The aim is to find the pressure that brings the density of ZnGeO2 (Cmc2_1) to 6.120 g/cm³, within 0.010 g/cm³. This is done by a sequence of calculations with rev-vdW-DF2 in VASP. The settings open to calculation are restricted to 0, 1.5, 3 and 4.5 GPa.

The search is begun at 0 GPa, where 5.927 g/cm³ is obtained. The value obtained so far is too low. Since pressure raises the density, the next run is made at 1.5 GPa, which gives 6.023 g/cm³. A straight line through the last two runs reaches the target at about 3.0 GPa. The nearest available setting is 3 GPa, which gives 6.114 g/cm³. The deviation from the target of 6.120 g/cm³ is within the tolerance, so the search stops here, after three runs in all.